# Matching a prescribed ionisation energy within a set of single layers

Which of 13 single layers has an ionisation energy of 5.19 eV, within 0.10 eV? We calculate ionisation energy for one candidate at a time, at the PBEsol level with Quantum ESPRESSO.

From earlier calculations, the band gap of every candidate is already known and is given in the following table.

```json
[
  {"candidate": "BiSb3Te2Se2S2", "band gap (eV)": 0.59},
  {"candidate": "WO2", "band gap (eV)": 1.43},
  {"candidate": "GeSnBi4Se8", "band gap (eV)": 0.40},
  {"candidate": "W2MoSe6", "band gap (eV)": 1.62},
  {"candidate": "BiSBr", "band gap (eV)": 1.65},
  {"candidate": "ZrHfS6", "band gap (eV)": 0.96},
  {"candidate": "TiCdCl6", "band gap (eV)": 2.03},
  {"candidate": "PtSnTeSeS2", "band gap (eV)": 0.31},
  {"candidate": "WMoSe2S2", "band gap (eV)": 1.68},
  {"candidate": "BiAsS3", "band gap (eV)": 1.34},
  {"candidate": "HfSn2Se6", "band gap (eV)": 0.25},
  {"candidate": "SnSO4", "band gap (eV)": 4.41},
  {"candidate": "Zr4TeSe3S4", "band gap (eV)": 0.31}
]
```

Earlier results for single layers indicate that those with a larger band gap mostly have a higher ionisation energy, which is used to guide the search.

First in line is PtSnTeSeS2, with an ionisation energy of 4.95 eV. Next is BiSb3Te2Se2S2, whose band gap of 0.59 eV is larger. Its result is 5.20 eV. With this, the crystal sought is found after two runs.